For In3Te2S (P-3m1), we search for the biaxial strain in the (0001) plane that brings the strain normal to the plane to 0.853 % within 0.200 %. Each run is an r2SCAN calculation in VASP. Keep in mind that calculations can be run only at -1.5, -0.75, +0.75 and +1.5 %, so the answer has to be one of these settings.

We start at +0.75 % and obtain -0.940 %. The result so far is too low, and a crystal that is stretched in a plane usually gets thinner across it. On that basis the search continues with -1.5 %, which returns 1.885 %. The last two points, joined by a straight line, suggest about -0.68 %. We take the nearest available setting, -0.75 %, which gives 0.948 %. This meets the target of 0.853 % within the tolerance, so no further runs are needed.